Here we search for the pressure that brings the shortest interatomic distance of CdSe (zinc blende) to 2.651 Å, to within 0.010 Å. Each trial is a calculation with PBE in the unnamed code. Only -2, 0, 2.1, 4.5, 9, 15, 22.5 and 30 GPa are available as settings for the runs, and any answer must be chosen from among them.

At 0 GPa, the starting point of the search, the result is 2.683 Å.
Since the result so far is too high and since pressure usually brings the atoms closer together, the sensible next step is 4.5 GPa. Running it gives 2.610 Å.
A straight line through the last two runs reaches the target at about 2.0 GPa. The nearest setting available is 2.1 GPa, and it gives 2.645 Å.
The result lies within the tolerance, which means the search is finished. Reaching 2.651 Å took three runs.

All the runs from this walk-through are gathered in the next table, listed from first to last.

| pressure (GPa) | shortest distance (Å) |
|---|---|
| 0 | 2.683 |
| 4.5 | 2.610 |
| 2.1 | 2.645 |